Which of 8 crystals that contain nitrogen reaches a Young's modulus of 360 GPa, within 9 GPa? r2SCAN+D3(BJ) calculations in the unnamed code test one candidate at a time. Each candidate's volume per atom, taken from earlier calculations:

| candidate | volume per atom (Å³) |
|---|---|
| YSc2AlN4 (I4/mmm) | 11.480 |
| HgH4C3I2N (P-1) | 17.727 |
| Sr6GaN5 (P6_3/mcm) | 20.567 |
| Sc3GaIn2N6 (R3) | 13.993 |
| YSc2InN4 (I4/mmm) | 12.457 |
| ScGa2N3 (Cm) | 12.242 |
| Al3Ga2InN6 (P31m) | 11.409 |
| YSc2GaN4 (I4/mmm) | 11.737 |

Since a larger volume per atom has mostly meant a lower Young's modulus for crystals that contain nitrogen in earlier results, the next candidate is picked by its volume per atom.

Starting with ScGa2N3, the calculated Young's modulus is 194 GPa.

Since the result falls short of the target, the next candidate is chosen with a smaller volume per atom. This is YSc2AlN4, with a volume per atom of 11.480 Å³, and its calculation yields 359 GPa.

YSc2AlN4 meets the target with 359 GPa, after two runs.